### A target density among crystals that contain oxygen

To find which of 8 crystals that contain oxygen reaches a density of 5.84 g/cm³ within 0.20 g/cm³, the candidates are calculated one by one with PBEsol in VASP. Listed below is the mean atomic mass of each candidate, which is already known.

```
candidate         mean atomic mass (u)
SnPbH2O (Pmmn)                   68.78
CsIO3 (R3m)                      61.56
LiSb3O8 (P2_1/c)                 41.68
KCrO2 (C2/m)                     30.77
TaNbAg2O6 (P4/m)                 58.56
Li2TiWO6 (R3)                    34.16
GeC3O8 (C2)                      19.72
HfNiO3 (R3c)                     57.04
```

Earlier results for crystals that contain oxygen show that those with a higher mean atomic mass mostly have a higher density. This guides the choice among the candidates.

For TaNbAg2O6, the first candidate, the density comes out as 8.12 g/cm³. Too high a result points to a lower mean atomic mass, and Li2TiWO6, at 34.16 u, is calculated next, yielding 5.43 g/cm³. Drawing a straight line through the last two results places the target near a mean atomic mass of 37.88 u. The closest remaining candidate is LiSb3O8, with 41.68 u, which yields 6.05 g/cm³. Taken together, the three runs narrow the expected mean atomic mass of the wanted crystal to the range between 34.16 u and 41.68 u, with 5.84 g/cm³ as the aim. None of the candidates not yet tried lies in that range, so the search stops here. The closest value obtained was 6.05 g/cm³, for LiSb3O8.